**Searching over the share of P replaced by Sb for a wanted lattice parameter a of Zn2PN3 (Cmc2_1)**

We look for the share of P replaced by Sb at which Zn2PN3 (Cmc2_1) has a lattice parameter a of 9.3883 Å. A result within 0.0090 Å of this counts as a match. All runs use PET-MAD-S 1.6 in UPET. Only the following settings are open to us for calculations: 0, 8.33, 12.5 and 25 %. Any answer must come from one of these.

To start, we run the calculation at 25 %. It gives 9.5116 Å.

A value that is too high at an extreme setting narrows the search a good deal: only the settings on one side are left. Following this, we move on to 12.5 %. The calculation gives 9.4236 Å.

A linear estimate from the last two runs puts the target at about 7.5 %. The nearest setting we can use is 8.33 %, which gives 9.3929 Å.

We have reached 9.3883 Å within the tolerance, and the search ends here.

Here is a summary of each run in this example, in the same order as they were carried out.

```
share replaced (%)   a (Å)
25                  9.5116
12.5                9.4236
8.33                9.3929
```